The aim is to find, among 9 crystals that contain lithium, one with an elastic constant C33 of 255 GPa, within a tolerance of 8 GPa. The calculations use LDA in SIESTA 5.4.2 and are done one candidate at a time.

We already have the mean nearest-neighbour distance of every candidate from earlier calculations. These values are:

```
candidate   structure  mean nearest-neighbour distance (Å)
LiTaNbAgO6         R3                                 1.97
LiAgPbN2        P-4m2                                 2.26
LiYTe2           R-3m                                 2.98
LiNbO3            R3c                                 1.92
KLiSe          P4/nmm                                 2.80
NaLiCl2        P4/mmm                                 2.64
LiInSe2          P3m1                                 2.49
LiSnPb       P6_3/mmc                                 3.07
LiTaO2       P6_3/mmc                                 2.09
```

Among crystals that contain lithium, a larger mean nearest-neighbour distance has mostly gone with a lower elastic constant C33 in earlier results. We use this to pick the next candidate. The search begins with KLiSe, and the result is 50 GPa. The value lies below the target. The next candidate, LiNbO3, has a smaller mean nearest-neighbour distance of 1.92 Å and yields 252 GPa. So this is the crystal that was looked for, and no further candidates need to be checked.